At what strain along [100] under uniaxial stress does the volume per atom of Sr2NiMoO6 (I4/m) come to 12.677 Å³ within 0.009 Å³? I determined this with PET-OMat-S calculations in UPET. The available runs cover 0, +1, +2 and +3 % and nothing in between.

The run at 0 % comes out at 12.561 Å³. At this point the value was too low, and it is known that stretching a crystal usually gives it more volume. Following that, I tried +2 %, which gave 12.680 Å³. This result meets the target within the tolerance, and two runs were enough.